The task: find one of 10 films with (100) faces that contain silicon whose work function is 4.91 eV, within 0.04 eV. We calculate candidates one by one with r2SCAN+rVV10 in the unnamed code. Earlier work gives us the mean nearest-neighbour distance for all candidates. The table collects them.

```
candidate      crystal structure    film  mean nearest-neighbour distance (Å)
TiSi(100)                   Pnma  16.3 Å                                 2.46
ThCoSi3(100)                I4mm   6.2 Å                                 2.39
CoNi2Si6(100)               Immm   3.8 Å                                 2.28
Si2Pb3C(100)               I-4m2   6.2 Å                                 2.41
CeCo2Si2(100)             I4/mmm   5.8 Å                                 2.37
NiPdSi2(100)              Pmn2_1  10.1 Å                                 2.29
Hf2TaSi2(100)             P4/mbm  10.2 Å                                 2.57
CoAuSi2(100)              Pmn2_1   3.5 Å                                 2.21
NiSi(100)                   Pmmn  17.7 Å                                 2.31
ZrNi2Si2(100)             I4/mmm   5.6 Å                                 2.33
```

Earlier results for films with (100) faces that contain silicon show that those with a larger mean nearest-neighbour distance mostly have a smaller work function. We use this to guide the choice.

We start with CoNi2Si6(100). The result is 4.71 eV. We need a higher value, so we move to a smaller mean nearest-neighbour distance. CoAuSi2(100) has 2.21 Å and gives 4.90 eV. This is the crystal we are looking for, so the search ends.